At which strain along [001] under uniaxial stress does the uniaxial stress of Cu3N (ReO3 type) reach 1.056 GPa, within 0.200 GPa? Calculations with rev-vdW-DF2 in CP2K are used to find it. Calculations are limited to -1, -0.5, +0.5 and +1 %.

A first calculation at +1 % yields 2.085 GPa.

The search moves to -0.5 %, because the value is too high and more stretching needs more tensile stress. At -0.5 % the result is -1.168 GPa.

A linear estimate from the last two runs puts the target near +0.53 %. The next run is at +0.5 %, the closest setting available, and gives 1.067 GPa.

This is within the tolerance, and the search ends after three runs.

The table lists every run above in the order of execution.

```
strain (%)  uniaxial stress (GPa)
1                           2.085
-0.5                       -1.168
0.5                         1.067
```